Tuning the lattice parameter a of CuI (zinc blende) through the pressure

At which pressure does the lattice parameter a of CuI (zinc blende) reach 5.9167 Å, within 0.0040 Å? Calculations with PET-OMAD-S in UPET are used to find out. Runs can be performed at 0, 0.5, 1 and 2 GPa and at no other settings.

The search begins at 0 GPa, which gives 5.9566 Å. The value so far is too high. Since pressure usually shortens the lattice parameters, the next setting is 1 GPa. It gives 5.9180 Å. The target was 5.9167 Å. This result is within the tolerance, so no further run is needed.